## Finding the strain along [100] under uniaxial stress at which Hf2GeSnO8 (Immm) reaches the wanted minimum optical phonon frequency

At what strain along [100] under uniaxial stress does the minimum optical phonon frequency of Hf2GeSnO8 (Immm) come to 59 cm⁻¹, within 1 cm⁻¹? The runs below, done with PBEsol in VASP, answer this. I should say that runs are possible at -2.4, -1.2, 0, +1.2 and +2.4 % and at nothing in between.

The first run was at 0 %, with a result of 49 cm⁻¹. This is below the target, but a single run doesn't show which way to move. A second run at +2.4 % gave 34 cm⁻¹. The linear estimate from the two latest runs is about -1.6 %. At -1.2 %, the nearest setting available, the result was 55 cm⁻¹. A linear estimate from the last two runs gives about -1.9 %. The next run was therefore at -2.4 %, the nearest available setting, with a result of 59 cm⁻¹. That meets the target within the tolerance, so there was no need to go further. In all, the search used four runs.